Screening crystals of space group Cm by Debye temperature

Goal: among 12 crystals of space group Cm, one with a Debye temperature of 331 K, within 10 K. The Debye temperature is calculated per candidate with PBEsol in VASP 6.6.1.

Previous calculations provide the volume per atom of each candidate. The table lists them.

```
candidate,volume per atom (Å³)
Mg3Zn3Te2Se4,26.2
MgGeO3,10.8
Ga3In2As5,24.8
Mg2TeS,27.4
Na2In2SeS3,21.5
Al3InSbAs3,25.7
Mg3Zn2CdTe6,31.6
Sc2AlInN4,10.9
Ga5InSb3As3,26.4
TaNbP4,15.6
Be6Te5S,20.6
Al3GaSb3P,26.7
```

The search is guided by earlier results for crystals of space group Cm: where the volume per atom is larger, the Debye temperature is mostly lower.

Starting with Mg3Zn3Te2Se4, we get 225 K. The value is too low. Na2In2SeS3, with a smaller volume per atom of 21.5 Å³, comes next and gives 307 K. Drawing a straight line through the last two results gives a volume per atom of about 20.1 Å³ for the target. Next, then, is Be6Te5S (20.6 Å³), with 360 K. The earlier results narrow the wanted volume per atom to the range from 20.6 Å³ to 21.5 Å³. None of the candidates not yet computed lies inside it, so the search stops here. The result closest to 331 K was that of Na2In2SeS3, 307 K.